Sought is the pressure at which CoB (Pnma) has a volume per atom of 7.56 Å³, within 0.02 Å³. Calculations with r2SCAN in VASP 6.6.1 are used. Only 0, 5, 10 and 20 GPa are supported as settings for new runs.

The first run, at 20 GPa, gives 7.17 Å³. It is known that pressure lowers the volume per atom. With the current value too low, 10 GPa was therefore chosen next, and 7.35 Å³ was obtained. Linear estimation from the last two runs gives about -1.7 GPa. The run is made at 0 GPa, the closest available, with the result 7.57 Å³. This is within the tolerance, and the search ends.